Target: a volume per atom of 9.40 Å³ for CdH2O2 (P-3m1), within 0.01 Å³. To get there, the biaxial strain in the (0001) plane is changed and each run is calculated in CP2K 2026.2 with LDA. Calculations are limited to -1, -0.5, 0, +0.5 and +1 %.

Starting at 0 %, the calculation gives 9.31 Å³. Stretching a crystal usually gives it more volume. With the value too low, that points to +0.5 % as the next setting. Result: 9.35 Å³.

Drawing a straight line through the two latest results points to roughly +1.13 %. At +1 %, the nearest setting, the value is 9.40 Å³. Target reached, and the search ends after three runs.